The question is which pressure gives HfSe2 (CdI2 type) a band gap of 0.653 eV, allowing a deviation of 0.030 eV. I answer it with the unnamed plane-wave code, at the r2SCAN+rVV10 level. Only the settings 0, 1, 2, 3 and 4 GPa are open to calculation.

The run at 2 GPa comes first and gives 0.502 eV.

This lies too low, but from one point I cannot tell which way the setting should move. A second run at 3 GPa gives 0.389 eV.

Drawing a straight line through the two latest results, I expect the target at roughly 0.7 GPa. The nearest setting I can use is 1 GPa. It gives 0.636 eV.

This is within the tolerance, so I stop here.